Finding a crystal with a chosen change in volume per atom among indium-doped crystals that contain oxygen

The question is which of 10 indium-doped crystals that contain oxygen reaches a change in volume per atom of -1.876 %, to within 0.200 %. Each candidate is calculated in turn using r2SCAN in VASP 6.6.1. Earlier calculations provide the distance to the site's neighbours of each candidate, as listed below.

```
candidate  crystal structure                      defect  mean distance to neighbours (Å)
RhO2                P4_2/mnm  In-doped, cell of 24 atoms                            2.084
MgTiO3                   R3c  In-doped, cell of 40 atoms                            2.082
MgScGaO4                 R3m  In-doped, cell of 28 atoms                            2.083
AlBiO3                   R3c  In-doped, cell of 40 atoms                            2.114
Ir3RuO8                 Cmmm  In-doped, cell of 24 atoms                            2.097
MgMoO4                  P2/c  In-doped, cell of 24 atoms                            2.157
SiGe3O8                   C2  In-doped, cell of 24 atoms                            2.037
WSnO4                  P2_13  In-doped, cell of 24 atoms                            2.211
CaRuO3                P6_322  In-doped, cell of 30 atoms                            2.241
HfSnO4                Pmn2_1  In-doped, cell of 24 atoms                            2.158
```

The choice was guided by earlier results for indium-doped crystals that contain oxygen, among which those with a larger distance to the site's neighbours mostly have a smaller change in volume per atom.

In-doped Ir3RuO8 is calculated first, with a result of 2.368 %. Too high, so a crystal with a larger distance to the site's neighbours is tried: In-doped WSnO4, at 2.211 Å, which gives -1.672 %. A straight line through the last two results suggests a distance to the site's neighbours near 2.217 Å. Of those remaining, In-doped CaRuO3 (2.241 Å) is closest, and it gives -1.824 %. This crystal meets the target within the tolerance, which ended the search after three runs.